We are given 16 crystals that contain arsenic and need one with a density of 3.240 g/cm³, to within 0.200 g/cm³. Candidates are calculated one by one using PBEsol in VASP 6.6.1.

The candidates, with their known mean atomic mass, are:

```
candidate      structure  mean atomic mass (u)
Al7As2P3N2            Cm                    33
Ce2AsN              P3m1                    92
MnAs         zinc blende                    65
Al2InBAs4             Cm                    60
MgTiAs2S6             R3                    41
TaNbSb2As2            Cm                   111
Na4NiPdAs4          C2/m                    56
ZnPbSbAs      I2_12_12_1                   117
Sr6BiAsN2          Fm-3m                    84
GaIn3As4              Pm                    89
Nb2WMoAs4           Pmm2                    96
AlGaAsP              R3m                    51
Li2Ga2SnAs          P3m1                    58
Ga3In4As2P5          R3m                    70
KMg4As2P          P4/mmm                    40
KSnAs           P6_3/mmc                    78
```

To guide the choice, we use a trend from earlier results for crystals that contain arsenic: those with a higher mean atomic mass mostly have a higher density. For Li2Ga2SnAs, the first candidate, the result is 5.045 g/cm³. To bring the result down, the search picks a crystal with a lower mean atomic mass: Al7As2P3N2 (33 u). It gives 3.123 g/cm³. Since this crystal meets the target, the search is complete after two runs.